The goal is to find, among 11 crystals that contain germanium, one with a formation energy of −2.805 eV/atom ± 0.080 eV/atom. Each candidate is calculated with LDA in SIESTA. Earlier calculations give the following values of volume per atom for the candidates.

| candidate | structure | volume per atom (Å³) |
|---|---|---|
| Ge2SnC3 | P3m1 | 13.471 |
| Mg2SiGeO6 | Cm | 9.497 |
| Si3Ge3Sn2 | Pm | 24.082 |
| Ge3Sn3Te3SeS2 | Cm | 25.342 |
| GePbSbAs | R3m | 26.962 |
| Ni2RuGe6 | P-3m1 | 15.507 |
| In2W2GeP | Amm2 | 18.567 |
| Mg2SiGeN4 | Pc | 11.083 |
| WGeO4 | P4/mmm | 9.515 |
| GeSnBi2S5 | R3m | 23.700 |
| Ir3Mo3SiGe2 | P-6 | 14.458 |

Previous results for crystals that contain germanium show volume per atom and formation energy rising together in most cases, with a larger volume per atom usually paired with a higher formation energy. This guides the selection.

The first candidate is Si3Ge3Sn2, with a formation energy of 0.081 eV/atom. That is too high, so a crystal with a smaller volume per atom comes next: Mg2SiGeO6, with a volume per atom of 9.497 Å³. It gives −2.770 eV/atom. It is the crystal that was looked for, found after two runs.